Finding the pressure that gives Be (hcp) a wanted minimum optical phonon frequency

We want the minimum optical phonon frequency of Be (hcp) to come to 494.2 cm⁻¹, within 1.0 cm⁻¹, by changing the pressure. Calculations with PBE+D3 in VASP 6.6.1 show when it does. Keep in mind that runs can be done at 0, 2.5, 5 and 10 GPa and nowhere in between.

At 0 GPa, the first result is 479.5 cm⁻¹. The first result, taken at an end of the range, was too low. That leaves settings on one side only, so we go on with 5 GPa, which yields 494.6 cm⁻¹. That is close enough to the target of 494.2 cm⁻¹, and we are done after two runs.